In this example, runs with PBE in VASP 6.6.1 are made at different settings of strain along [001] under uniaxial stress until the mean nearest-neighbour distance of ZrHfMo4 (F-43m) lies within 0.0020 Å of 2.8253 Å. For this question, the available settings are -3, -2, -1 and 0 % only.

A first calculation at 0 % gives 2.8377 Å. So far the value is too high. It is known that stretching a crystal usually moves its atoms apart. The search therefore moves to -2 %, with the result 2.8109 Å. A linear estimate gives about -0.9 %. The next run uses the nearest available setting, -1 %, and yields 2.8241 Å. Since this value is within the tolerance, no further run is needed. In total, the search took three runs.